We look for a crystal with a mean nearest-neighbour distance of 1.718 Å, give or take 0.020 Å, among 14 crystals of space group C2/c that contain oxygen. The mean nearest-neighbour distance is computed for one candidate after another, with PBEsol in VASP 6.6.1. The following table gives the known mean atomic mass of each candidate.

```
candidate  mean atomic mass (u)
CaGe2O5                      33
SrC2N2O2                     25
CaSi2O5                      22
LiAuO2                       59
Al4CdO7                      28
ZrHf3O8                      63
Ba2HgO3                      87
ZnSe2O5                      38
Ba2CdO3                      73
SnSiO4                       35
KAgGeO3                      45
CaPb2O5                      67
CaSn2O5                      45
CaSiSnO5                     33
```

For crystals of space group C2/c that contain oxygen, earlier calculations suggest that the mean atomic mass and the mean nearest-neighbour distance tend to rise together: a higher mean atomic mass mostly means a larger mean nearest-neighbour distance. That guides which candidate to try.

1. The search begins with Ba2HgO3. Its mean nearest-neighbour distance is 2.320 Å.
2. The value lies above the target, and ZnSe2O5, whose mean atomic mass of 38 u is lower, is tried next. The result is 1.762 Å.
3. Being too high, this points towards a lower mean atomic mass. The candidate SnSiO4, with a mean atomic mass of 35 u, gives 1.719 Å.

This crystal meets the requirement, which finishes the search after three runs.